Target density of Cu2O (Pn-3m): search over biaxial strain in the (001) plane

Calculations with rigid-ion Morse in LAMMPS were used to determine the biaxial strain in the (001) plane at which the density of Cu2O (Pn-3m) reaches 6.126 g/cm³, within 0.007 g/cm³. No settings other than 0, +1.5, +3 and +4.5 % were considered in the calculations.

The first run, at 0 %, gives 6.102 g/cm³.

The extreme setting used first gave too low a value. Consequently, only the settings on one side were left to be tried, and the run with +3 % followed, yielding 6.172 g/cm³.

A linear estimate through the last two results gives about +1.0 %. The closest available setting, +1.5 %, is used next and yields 6.127 g/cm³.

The deviation from the target is within the tolerance. The search was therefore closed.